## Strain along [100] under uniaxial stress needed for Na2In2GeS6 (Cc) to reach a target volume per atom

The objective was a volume per atom of 26.77 Å³ (tolerance 0.01 Å³) for Na2In2GeS6 (Cc), adjusted through the strain along [100] under uniaxial stress. Runs were done in VASP with PBE. Runs were possible only at 0, +0.75, +1.5 and +2.25 %.

Run one was done at 0 % and gave 26.67 Å³.

Because stretching a crystal usually gives it more volume, and because the value so far was too low, the search continued with +0.75 %. This run gave 26.70 Å³.

A linear estimate from the last two results put the target at about +2.50 %. The run was made at +2.25 %, the closest setting, and gave 26.77 Å³.

The tolerance was met, and the search ended here.

All runs from the steps above were collected in the table below, earliest first.

| strain (%) | volume per atom (Å³) |
|---|---|
| 0 | 26.67 |
| 0.75 | 26.70 |
| 2.25 | 26.77 |